Using PET-OMAD-S in UPET, we determine at which biaxial strain in the (001) plane the density of Si6GeC5 (Cm) comes to 3.49 g/cm³, within 0.01 g/cm³. Calculations are available only at the following settings: -1.2, 0, +1.2 and +2.4 %.

At +2.4 %, the starting point, the result is 3.43 g/cm³. The value so far is too low. Since stretching a crystal usually lowers its density, the next setting to try is 0 %, which gives 3.56 g/cm³.

A linear estimate from the last two results puts the target near +1.3 %. We run the closest available setting, +1.2 %, and obtain 3.49 g/cm³. The value is within the tolerance, which completes the search after three runs.